We seek the biaxial strain in the (010) plane at which Si3SnO8 (C2/m) has a strain normal to the plane of 0.6 %, within 0.1 %. The answer comes from PET-OMat-S calculations in UPET. The available settings are -2, -1, +1 and +2 %. No others can be used.

The first run, at +1 %, gives -0.6 %. The value so far is too low. It is known that a crystal that is stretched in a plane usually gets thinner across it. The next run therefore used -2 % and gave 1.2 %.

A straight line through the last two runs reaches the target at about -1.0 %. The nearest available setting is -1 %. It gives 0.6 %. The target of 0.6 % is reached at -1 %, with 0.6 %.